## Finding the thickness of a film with (100) faces that gives SnSiO4 (Pmn2_1) the wanted electron affinity

We want the thickness of a film with (100) faces that brings the electron affinity of SnSiO4 (Pmn2_1) to 5.880 eV, allowing 0.040 eV either way. Calculations with PBE in GPAW 26.7.0 settle this. Before these calculations, all structures were relaxed with PBEsol. The workflow supports runs at 4.4, 5.9, 7.4 and 8.9 Å and at no other settings.

Our first run is at 7.4 Å and gives 5.791 eV.

The result is too low, and with just one run the direction is unclear. We therefore try 5.9 Å, which gives 5.898 eV.

This is close enough to the target of 5.880 eV, and the search ends after two runs.